To identify the strain along [0001] under uniaxial stress giving a density of 6.65 g/cm³ (tolerance 0.01 g/cm³) for LiTaNbAgO6 (R3), we performed MACE-MPA-0 calculations in MACE at several settings. Runs are available at -2, -1, 0, +1 and +2 % and at no other settings.

At 0 %, the calculated value is 6.68 g/cm³.

The current value is too high. As stretching a crystal usually lowers its density, the appropriate next setting is +2 %, and this yields 6.62 g/cm³.

From the last two runs, a linear estimate puts the target at approximately +1.0 %. At +1 %, the closest available setting, the value is 6.65 g/cm³.

As this falls within the tolerance, the search stops, having taken three runs in total.